### Which of the crystals that contain niobium reaches a given mean nearest-neighbour distance

Among 10 crystals that contain niobium, the search looks for one with a mean nearest-neighbour distance of 2.169 Å (within 0.030 Å). Each candidate is calculated separately with WC in Quantum ESPRESSO 7.5.

The table below lists the mean atomic mass of each candidate, which was known before the search began.

```
candidate,structure,mean atomic mass (u)
ScNbO4,P-4m2,33.64
NbPd3,I4/mmm,103.04
Nb3Sn,Cu3Au type,99.36
ZrNbN2,P-6m2,53.04
NbWC2,P-6m2,75.19
Na2TaNbO6,R-3,41.58
NbGe3,I4/mmm,77.70
NbTe,NiAs type,110.25
NbWSiC,P3m1,79.21
NbB2,P6/mmm,38.18
```

Within crystals that contain niobium, previous results show a link between the two properties: a higher mean atomic mass mostly means a larger mean nearest-neighbour distance. The next candidate is chosen with this in mind. Nb3Sn is calculated first, with a result of 2.960 Å. The last result is too high, so a crystal with a lower mean atomic mass is next: ScNbO4, whose mean atomic mass is 33.64 u. It gives 2.005 Å. Drawing a straight line through the last two points gives a mean atomic mass of roughly 44.93 u for the target, and the nearest remaining candidate, Na2TaNbO6 (41.58 u), yields 2.069 Å. By a linear estimate from the last two results, the target corresponds to a mean atomic mass near 53.99 u. The closest remaining candidate is ZrNbN2 (53.04 u), which yields 2.220 Å. The closest result in this search was 2.220 Å, for ZrNbN2. According to the results and the rule used to choose candidates, the wanted crystal would need a mean atomic mass between 41.58 u and 53.04 u. Among the candidates not yet tried, none lies in that range, so the search closes without a match.